We look for the number of layers that gives BN (R3m) a minimum direct gap of 4.41 eV, within 0.02 eV. Each run is a rev-vdW-DF2 calculation in Quantum ESPRESSO. Runs were possible at a fixed set of settings only. These were 1, 2, 3 and 4 layers.

We start at 2 layers. The result is 4.55 eV. The result is above the target. We need a second point to learn the direction. At 3 layers, we get 4.40 eV. The value is within the tolerance. No further runs are needed.